**Tuning the minimum direct gap of ScAlIn2O6 (R3) through the biaxial strain in the (10-10) plane**

At what biaxial strain in the (10-10) plane does the minimum direct gap of ScAlIn2O6 (R3) come to 2.569 eV, within a tolerance of 0.008 eV? This is settled by calculations at the PBEsol level in VASP 6.6.1. Calculations are, however, available only at -1.2, 0, +1.2 and +2.4 %, so the answer must be drawn from these settings alone.

At -1.2 %, the calculation yields 2.595 eV. 0 % is taken next, because the first run, made at the outermost setting, returned a value that was too high and so left only one direction open. The value at 0 % is 2.553 eV. Between the neighbouring settings -1.2 % and 0 % the result passes through the target of 2.569 eV, but neither setting brings it within the tolerance. The nearest result is that of 0 %, namely 2.553 eV. Interpolating linearly, the target would be reached at approximately -0.5 %.